Which of 10 crystals of four elements has a minimum direct gap of 3.139 eV, within 0.100 eV? We calculate the minimum direct gap with PBEsol in Quantum ESPRESSO 7.5, one candidate at a time. The table below gives the formation energy for each candidate, taken from earlier calculations.

```
candidate,structure,formation energy (eV/atom)
AlGa4As4N,I-4m2,-0.2208
MgScGaO4,R3m,-2.7606
K2HgCl2F2,I4/mmm,-1.7445
Zr2TiSiO8,C2/m,-3.1049
Mg3CdHg4O8,Pm,-1.1887
YScAl2N4,Pmmm,-1.3474
Pb4Te2SeS,C2/m,-0.4496
CsKHfF6,P3m1,-3.4645
NaLiV2O6,C2/c,-2.3788
AlBPN,R3m,-0.8164
```

Earlier results for crystals of four elements show that those with a higher formation energy mostly have a smaller minimum direct gap. We use this to guide the choice among the candidates. First up is CsKHfF6. Its minimum direct gap is 7.263 eV. That is too high, so next we take a crystal with a higher formation energy: YScAl2N4, whose formation energy is -1.3474 eV/atom. It gives 0.650 eV. A linear estimate from the last two results suggests a formation energy of roughly -2.1442 eV/atom. NaLiV2O6, with -2.3788 eV/atom, is the nearest candidate left, and its result is 3.194 eV. With that, this crystal meets the target of 3.139 eV, and no further candidates need checking.